### Determination of the biaxial strain in the (111) plane at which Si (diamond) attains a prescribed volume per atom

For Si (diamond), the biaxial strain in the (111) plane is sought at which the volume per atom amounts to 20.15 Å³, with a tolerance of 0.06 Å³. Calculations with r2SCAN in VASP serve to find it. The settings open to calculation are restricted to -2, -1, 0, +1 and +2 %.

The first run, at +2 %, gives 20.77 Å³.

Because the current result is too high and stretching a crystal usually gives it more volume, the search proceeds to 0 %. The value found there is 20.12 Å³.

The target is thus met at 0 %, with 20.12 Å³, after two runs.

The setting at which exactly 20.15 Å³ would be reached is estimated by interpolation between the runs as about +0.09 %.